Goal: the strain along [010] under uniaxial stress at which the volume per atom of AuPdSn8 (C222) reaches 25.016 Å³, within 0.010 Å³. Calculations with PET-MAD-S 1.6 in UPET 0.3.1 answer this. The available settings are limited to -0.8, 0, +0.8 and +1.6 %.

Run 1 at 0 % gives 24.882 Å³.

The value so far is too low. Since stretching a crystal usually gives it more volume, the next run used +1.6 %, which gave 25.015 Å³.

This is within tolerance of the target, so the search ends.